Which of 14 films that contain phosphorus has an electron affinity of 4.63 eV, within 0.06 eV? We calculate the electron affinity one candidate at a time with WC in SIESTA. We used structures previously relaxed at the PBEsol level. For each candidate, the band gap is already known from earlier calculations:

```
candidate,crystal structure,film,band gap (eV)
AlGaPN(11-20),P3m1,7.0 Å,1.11
In2AsP(110),–,"9 Å, P at the surface",1.00
In2PN(110),Pmc2_1,16.6 Å,0.42
Al2SbP(11-20),P3m1,4.1 Å,1.67
In3SbAsP(010),Cm,4.4 Å,1.58
Li3AgPCl(11-20),R3m,10.6 Å,1.48
Ga5As4P(11-20),R3m,6.0 Å,0.22
InBSbP(11-20),P3m1,5.8 Å,0.25
AlGa4AsP4(11-20),R3m,7.8 Å,1.13
CdSnP2(11-20),P3m1,4.1 Å,1.54
NiP2(001),Pa-3,5.4 Å,0.15
GaPO4(100),I-4,7.4 Å,3.19
AlGa2P2N(11-20),P3m1,5.5 Å,0.50
Al4GaAs2P3(11-20),R3m,7.9 Å,1.13
```

Among films that contain phosphorus, a larger band gap has mostly gone with a smaller electron affinity in earlier results. We use this to pick candidates.

The first result, for Al4GaAs2P3(11-20), is 4.27 eV.

The value is too low, and In2PN(110), having a smaller band gap of 0.42 eV, is therefore examined. It gives 4.63 eV.

With this result the crystal meets the target of 4.63 eV, and we stop after two runs.